Problem: at which biaxial strain in the (001) plane does the minimum direct gap of Ba2TiSnO6 (P4/mmm) reach 2.37 eV, within 0.01 eV? We answer this with r2SCAN calculations in GPAW. Calculations are available only at the following settings: 0, +1, +2 and +3 %.

A first calculation at 0 % returns 2.48 eV.

Here the first result is too high, and it came from an extreme setting. That leaves settings on one side only. Taking +1 % next, we obtain 2.44 eV.

A straight line through the last two runs reaches the target at about +2.7 %. The nearest available setting is +3 %, which gives 2.37 eV.

Since this result is within the tolerance of the target, no further run is needed.